### Tuning the minimum direct gap of AlGa2In3N6 (Cm) by pressure

This search finds the pressure for which AlGa2In3N6 (Cm) reaches a minimum direct gap of 0.797 eV, with a tolerance of 0.010 eV. Runs use PBEsol in GPAW. All structures had been relaxed with PBE before these calculations. Only the following settings are available for runs: 0, 4, 8 and 12 GPa.

The search begins at 0 GPa, with a result of 0.528 eV. The opening run at the end of the available range fell short of the target. With one side excluded, 8 GPa is tried next. It gives 0.716 eV.

The last two runs, joined by a straight line, meet the target at roughly 11.4 GPa. The next run is at 12 GPa: 0.794 eV. The target is met within the tolerance, which ends the search.